HfSnSe4 (P-3m1): adjusting biaxial strain in the (0001) plane to reach a set density

Goal: a density of 6.69 g/cm³ (within 0.01 g/cm³) for HfSnSe4 (P-3m1), reached by changing the biaxial strain in the (0001) plane. Calculations were done with rev-vdW-DF2 in VASP. Only the settings -1, 0, +1 and +2 % were available for the runs.

We started at 0 %, which gave 6.60 g/cm³.

Because stretching a crystal usually lowers its density and the last result was too low, the next setting followed directly: -1 %. Its run gave 6.69 g/cm³.

This was within the tolerance, so the search ended after two runs.